Tuning the volume per atom of MnFeCo3Ni3 (P4mm) by strain along [001] under uniaxial stress

This search determines the strain along [001] under uniaxial stress that brings the volume per atom of MnFeCo3Ni3 (P4mm) to 10.635 Å³, within 0.009 Å³. Calculations use PBEsol and are performed in VASP. Runs are available only at the following settings: 0, +1.5, +3 and +4.5 %.

First run: setting 0 %, result 10.518 Å³. As stretching a crystal usually gives it more volume, a value that is too low indicates on which side to continue. The next run uses +3 % and yields 10.638 Å³. This is within the tolerance, and the search ends. An interpolated estimate for reaching exactly 10.635 Å³ is +2.92 %.